Sought is a crystal among 10 crystals that contain tin whose minimum direct gap is 1.82 eV (within 0.10 eV). Candidates are calculated one after the other with B1WC, using VASP. The calculations were done on structures that had previously been relaxed with r2SCAN.

Known values of mean atomic mass for all candidates are given in the following table.

| candidate | mean atomic mass (u) |
|---|---|
| HfSnS4 (I-4) | 70.9 |
| CdCu2SnSe4 (I-42m) | 84.3 |
| SnS (Pnma) | 75.4 |
| TiSnS4 (I-4) | 49.1 |
| Sn6Te5Se (C2/m) | 119.1 |
| Na2BeSnS4 (I-4) | 37.7 |
| BeAg2SnS4 (I-4) | 59.0 |
| BeAu2SnS4 (I-4) | 81.2 |
| Si9Sn (I-4) | 37.1 |
| Li2BeSnS4 (I-4) | 33.7 |

Previous calculations on crystals that contain tin mostly show a smaller minimum direct gap for those with a higher mean atomic mass. The search was guided accordingly.

Li2BeSnS4 is calculated first, and its minimum direct gap comes out as 3.61 eV. The result is above the target. SnS, whose mean atomic mass is higher (75.4 u), is calculated next, and 1.85 eV is obtained. 1.85 eV is calculated for SnS, so the target is met.